For Zn3Cd2TeSe4 (Imm2), we look for the biaxial strain in the (001) plane that gives a band gap of 0.429 eV within 0.010 eV, using PBE calculations in Quantum ESPRESSO. Runs are possible only at -3, -1.5, 0, +1.5 and +3 %, and the search therefore stays within this set.

We begin with a run at 0 %. It gives 0.452 eV. We are above the target and do not yet know the direction, so we probe +3 %. The result is 0.501 eV.

The last two runs define a line that meets the target at roughly -1.4 %. We take the nearest setting, -1.5 %, and get 0.403 eV. The search ends without a match. Settings -1.5 % and 0 % sit next to each other and their results enclose 0.429 eV, yet both miss the tolerance. The nearer one is 0 % at 0.452 eV. Interpolating linearly between them gives roughly -0.7 %.